# Finding a crystal with a chosen band gap among crystals that contain selenium

This section records a search among 14 crystals that contain selenium for one with a band gap of 0.73 eV, with a tolerance of 0.06 eV. Candidates are calculated one after another with PBEsol using Elk. The geometries were taken from an earlier relaxation with PBE. The mean atomic mass of each candidate is already known and is listed below.

```
candidate	structure	mean atomic mass (u)
GaCd2CuSe4	I-42m	84.2
MgGeSeS	R3m	52.0
InSe	rock salt	96.9
Rb2Se	antifluorite	83.3
ZnSe	P6_422	72.2
MgZnSe2	P3m1	61.9
PbSe	rock salt	143.1
Cd5Te3Se2	I-4m2	110.3
Ca2GaCuSe4	I-42m	66.2
Ni3Se2	R32	66.8
Sc2BeP2Se	P-6m2	40.0
ScTaPb2Se6	Fm-3m	111.4
Zn2SeS	P3m1	60.4
PdTeSe	P2_1/c	104.3
```

Earlier results for crystals that contain selenium show that those with a higher mean atomic mass mostly have a smaller band gap. This trend, which holds for crystals that contain selenium, guides the choice of candidates.

First, ZnSe is calculated, giving a band gap of 0.39 eV. This is too low, so the next candidate has a lower mean atomic mass: MgGeSeS, with 52.0 u. It gives 0.90 eV. Joining the last two results by a straight line gives a mean atomic mass of about 58.7 u for the target. Zn2SeS, with 60.4 u, is the closest of those remaining and gives 1.27 eV. With Zn2SeS the result moves the wrong way, so the mean atomic mass is only a rough guide. The search continues from here. Since the result exceeds the target, Ca2GaCuSe4 is chosen next for its higher mean atomic mass of 66.2 u. Its value is 0.73 eV. The search therefore ends here, after four runs, with this crystal as the answer.